The target is a mean nearest-neighbour distance of 2.403 Å for Al2AsP (P3m1), to within 0.003 Å. The setting varied is biaxial strain in the (11-20) plane, and each run uses PET-OMat-S+D3(BJ) in UPET. The data cover the settings -2.4, -1.2, 0, +1.2 and +2.4 % and no others.

Starting at -1.2 % yields 2.371 Å.

At this point the value is too low. From physics, stretching a crystal usually moves its atoms apart, so +1.2 % comes next, with a result of 2.401 Å.

That result meets the target of 2.403 Å within the tolerance, so no further runs are needed.